Search over share of S replaced by Se for a set band gap of MoS2 (single layer)

The question is which share of S replaced by Se brings the band gap of MoS2 (single layer) to 1.889 eV, within 0.010 eV. Calculations with rSCAN in VASP 6.6.1 answer it. The geometries are LDA-relaxed. The available settings are 0, 25, 50, 75 and 100 %. No others can be run.

The search starts at 100 %. The result is 1.738 eV. The first setting lay at the edge of the range. The resulting value was too low. The search could only continue in one direction. It continued with 75 %. The value there is 1.761 eV. The result moved toward the target but did not reach it. A further step, to 50 %, gives 1.853 eV.

The last step helped but fell short. At 25 %, further along, the result is 1.895 eV. The result lies within the tolerance. No further runs are needed. For an exact 1.889 eV, interpolation between runs suggests about 28.6 %.